We look for an electron–phonon coupling constant of 0.42, within 0.01, among 12 crystals that contain silicon, calculating one candidate at a time with PBEsol in the unnamed code. Here is the Drude plasma energy of each candidate, as found in earlier calculations.

<table>
<tr><th>candidate</th><th>structure</th><th>Drude plasma energy (eV)</th></tr>
<tr><td>ZrPtRuSi2</td><td>I-4m2</td><td>4.95</td></tr>
<tr><td>VWSi4</td><td>Cmmm</td><td>3.77</td></tr>
<tr><td>WMoSi2Ge2</td><td>Amm2</td><td>2.43</td></tr>
<tr><td>MoSiGe</td><td>I4mm</td><td>2.28</td></tr>
<tr><td>TaWSi4</td><td>P4/mmm</td><td>3.86</td></tr>
<tr><td>Ir3Si2</td><td>P-3m1</td><td>6.38</td></tr>
<tr><td>YNi2Si2</td><td>I4/mmm</td><td>5.02</td></tr>
<tr><td>NaCdSi</td><td>P4/nmm</td><td>4.60</td></tr>
<tr><td>Ru3Si2</td><td>P-3m1</td><td>6.31</td></tr>
<tr><td>HfNiSi4</td><td>R-3m</td><td>3.49</td></tr>
<tr><td>ZrCu2Si2</td><td>I4/mmm</td><td>3.11</td></tr>
<tr><td>VSiGe</td><td>P4/nmm</td><td>4.51</td></tr>
</table>

Earlier results for crystals that contain silicon show that those with a higher Drude plasma energy mostly have a larger electron–phonon coupling constant. We use this to guide the choice.

Starting with VSiGe, we get an electron–phonon coupling constant of 0.23. Since the value is too low, the next candidate has a higher Drude plasma energy: Ru3Si2 with 6.31 eV, giving 0.84. From the last two results, a linear estimate gives a Drude plasma energy of about 5.07 eV. We take YNi2Si2, the nearest remaining crystal at 5.02 eV, and get 0.41. So this is the crystal we wanted, found after three runs.